How I found the biaxial strain in the (001) plane for a chosen minimum direct gap in SiGe5N8 (I-4)

I searched for the biaxial strain in the (001) plane at which the minimum direct gap of SiGe5N8 (I-4) comes to 1.66 eV, with a tolerance of 0.04 eV, running PBE in GPAW. Runs are only possible at -3, -1.5, 0, +1.5 and +3 %, so I'll stick to those.

My first run was at 0 %, which gives 2.07 eV. This is above the target, but one run isn't enough to know where to go, so the second run was at -3 %, giving 2.36 eV. A linear estimate from the last two runs gives roughly +4.2 %, so the next run was at +3 %, the closest I can do, with 1.65 eV. That is within the tolerance, so I stopped there.